The question here is which of 13 films with (11-20) faces that contain phosphorus has a surface energy of 1.671 J/m², within 0.020 J/m². The surface energy is calculated with MACE-MPA-0 in MACE 0.3.16, for one candidate at a time.

Previous calculations have already established the mean nearest-neighbour distance of the candidates, and these values are listed here.

```
candidate,crystal structure,film,mean nearest-neighbour distance (Å)
SrCd2SbP(11-20),P3m1,9.0 Å,2.793
K4ZnAsP(11-20),R3m,11.3 Å,2.810
In5AsP4(11-20),R3m,4.2 Å,2.524
Ga2SbP(11-20),P3m1,8.3 Å,2.435
GaIn2P3(11-20),P3m1,6.1 Å,2.448
Mg3P2(11-20),P-3m1,10.3 Å,2.559
Ga4SbAsP2(11-20),R3m,8.1 Å,2.406
In3AsP2(11-20),P3m1,10.5 Å,2.565
GaP(11-20),wurtzite,5.7 Å,2.337
NiMoP2(11-20),P6_3/mmc,8.3 Å,2.278
In5Sb2AsP2(11-20),R3m,8.7 Å,2.638
GaInSbP(11-20),P3m1,8.4 Å,2.477
AlGaInP3(11-20),P3m1,6.0 Å,2.372
```

Earlier results for films with (11-20) faces that contain phosphorus show that those with a larger mean nearest-neighbour distance mostly have a lower surface energy. This guides the choice among the candidates. Taking GaInSbP(11-20) as the first candidate, we obtain a surface energy of 0.424 J/m². This is too low, so a crystal with a smaller mean nearest-neighbour distance comes next: NiMoP2(11-20), whose mean nearest-neighbour distance is 2.278 Å. It gives 1.666 J/m². The value lies within the tolerance, so this is the crystal the search was meant to find.